The electron affinity of 8 sheets that contain selenium is computed candidate by candidate at the r2SCAN+rVV10 level in the unnamed plane-wave code until a value of 5.276 eV within 0.060 eV is obtained. The crystal structures were not relaxed in these calculations but taken from a prior relaxation with PBE+D3(BJ). Values of the band gap from earlier calculations are given below for all candidates.

```
candidate	form	band gap (eV)
Sb2Se3	single layer	1.037
Ga3SeS2	3 layers	1.972
Hf4Se3S5	3 layers	1.020
BiSbTe2Se	3 layers	0.569
Re3Se4Cl	2 layers	1.257
Ga3Te2Se	2 layers	1.613
InSe	single layer	2.043
Zr3HfSe8	2 layers	0.580
```

In previous results for sheets that contain selenium, the band gap and the electron affinity tend to move in opposite directions, so a larger band gap is taken to indicate a smaller electron affinity when candidates are selected. The first candidate, InSe, yields an electron affinity of 4.270 eV. As the result is too low, Re3Se4Cl is calculated next, its band gap of 1.257 eV being smaller. It yields 5.314 eV. This result is within the tolerance, so this crystal was identified as the one sought.